The target here is a mean nearest-neighbour distance of 2.1256 Å for Ti3SnPb2O9 (P4/mmm), accepted within 0.0010 Å. Runs at different values of the pressure are calculated with PBE in VASP until one meets it. Only the settings 0, 2, 4 and 8 GPa can be computed.

The starting point is 8 GPa, and the result there is 2.1118 Å. The current result is too low. Since pressure usually brings the atoms closer together, the next setting is chosen on the side that corrects this, which is 4 GPa. It gives 2.1260 Å. This value matches 2.1256 Å within the tolerance, which ends the search.